## Tuning the volume per atom of Ti4ZnSnN2 (P-6m2) by biaxial strain in the (0001) plane

For Ti4ZnSnN2 (P-6m2), which biaxial strain in the (0001) plane gives a volume per atom of 12.92 Å³, within 0.02 Å³? Each run is an LDA calculation in VASP. The set of possible settings is fixed. It consists of -1, -0.5, 0, +0.5 and +1 %.

First run: 0 %, giving 13.06 Å³.

Because stretching a crystal usually gives it more volume and the current value is too high, the next setting to try is −0.5 %. This yields 12.98 Å³.

The last two runs define a straight line. It hits the target near −0.88 %. The run at −1 %, the nearest setting, gives 12.91 Å³.

The tolerance is met. The search stops here.